Target: a change in volume per atom of -2.8 % for Ba2ZrTiO6 (Fm-3m), to within 0.2 %, by varying the pressure. Calculations were done with r2SCAN in VASP. Calculations can only be run at the following settings: 2.5, 5, 7.5 and 10 GPa.

The first run, at 7.5 GPa, gives -3.9 %. Too low, but a single run gives no direction, so we added a run at 5 GPa. It gives -2.7 %. This is close enough to -2.8 %, and the search ends after two runs.